Screening crystals that contain titanium for a target volume per atom

In this example we search 10 crystals that contain titanium for one with a volume per atom of 14.28 Å³, within 0.60 Å³. Each candidate's volume per atom is calculated in turn with vdW-DF-cx in SIESTA.

The table below lists the mean atomic mass of each candidate, which is already known.

\begin{tabular}{lrr}
\hline
candidate & structure & mean atomic mass (u) \\
\hline
ZrTiGe & Cmcm & 71 \\
ZrTiN & Pmn2\_1 & 51 \\
Ti2GeO6 & C222 & 29 \\
Zr2TiTa2Se10 & P3m1 & 92 \\
Ti3TaSi3Ge & Pm & 60 \\
ZrHfTi2N2 & Pm & 66 \\
TiSn & P6\_3/mmc & 83 \\
TiBr2Cl2 & P2 & 56 \\
Sr2TiTaO6 & P4/mmm & 50 \\
TiAl3O6 & R3 & 22 \\
\hline
\end{tabular}

Among crystals that contain titanium, a higher mean atomic mass has mostly gone with a larger volume per atom in earlier results, and this helps us decide what to try next. The first candidate is TiAl3O6. Its volume per atom comes out as 9.20 Å³. We are below the target, so we go to Sr2TiTaO6, whose mean atomic mass is higher at 50 u. This gives 12.51 Å³. A linear estimate from the last two results suggests a mean atomic mass of about 65 u. Among those left, ZrHfTi2N2 is nearest at 66 u. Its result is 13.89 Å³. This is within the tolerance, so this crystal is the one we were looking for.